At which biaxial strain in the (0001) plane does the volume per atom of Zn2GaInO5 (P6_3/mmc) reach 11.97 Å³, within 0.03 Å³? We answer this with PBEsol calculations in VASP 6.6.1. Keep in mind that runs can be done at -1.5, 0, +1.5 and +3 % and nowhere in between.

A first run at 0 % gives 11.78 Å³. Because stretching a crystal usually gives it more volume, a value that is too low points to +1.5 %. That run gives 11.97 Å³. The result is within the tolerance, so no more runs are needed. The search took two runs.